Finding the share of C replaced by B that gives VWC2 (Pmm2) the wanted lattice parameter a

The goal is a lattice parameter a of 2.82 Å for VWC2 (Pmm2), within 0.01 Å. We change the share of C replaced by B and calculate the lattice parameter a with PBE, using GPAW 26.7.0. Pick the setting from this list: 0, 6.25, 12.5 and 25 %. Other values cannot be run.

We start at 6.25 %. The result is 2.79 Å. The value is too low. We do not yet know the direction. A second run at 12.5 % gives 2.80 Å. A straight line through the last two runs reaches the target at about 25.0 %. The nearest available setting is 25 %. It gives 2.82 Å. This is close enough to 2.82 Å. We stop after three runs.